Among crystals that contain platinum: a crystal with a specified mean nearest-neighbour distance

Among 17 crystals that contain platinum, the task is to find a crystal whose mean nearest-neighbour distance is 2.496 Å to within 0.010 Å. The mean nearest-neighbour distance is calculated with PBE+D3(BJ), in GPAW 26.7.0, candidate by candidate. The mean atomic mass of each candidate is already known and is listed below.

\begin{tabular}{lr}
\hline
candidate & mean atomic mass (u) \\
\hline
ZrPtSe4 (P2/m) & 100 \\
PtS2 (P6\_3mc) & 86 \\
PtSeS (C2/m) & 102 \\
Pt2Se3S (P3m1) & 110 \\
HfNbPtSe6 (P3m1) & 104 \\
Pt2Te2SeS (P3m1) & 126 \\
PtS2 (P6\_3/mmc) & 86 \\
Pt3Se5S (Cm) & 112 \\
TiPtSe2S2 (P3m1) & 78 \\
TaPtSeS3 (Pm) & 92 \\
HfPtTe2S2 (Pm) & 115 \\
Pt2TeSe2S (P3m1) & 118 \\
HfPtTe4 (C2/m) & 147 \\
ZrPtS4 (P3m1) & 69 \\
NiPtO4 (C2/m) & 53 \\
PtSn3Te8 (C2/m) & 131 \\
ZrPtTe2Se2 (Pm) & 117 \\
\hline
\end{tabular}

Earlier results for crystals that contain platinum show that those with a higher mean atomic mass mostly have a larger mean nearest-neighbour distance, which guides the choice. Candidate one is PtSn3Te8: 2.891 Å. Too high, so the search moves to a lower mean atomic mass and takes PtS2 (P6_3mc), with 86 u. The result is 2.392 Å. The straight line through the two latest results meets the target at a mean atomic mass near 95 u. The next candidate, TaPtSeS3 (92 u), returns 2.429 Å. The last result is too low, so a crystal with a higher mean atomic mass comes next: PtSeS, at 102 u. It gives 2.441 Å. The result falls short, so a higher mean atomic mass is tried: Pt2Se3S, at 110 u, gives 2.490 Å. The search ends with this crystal, which meets the target after five runs.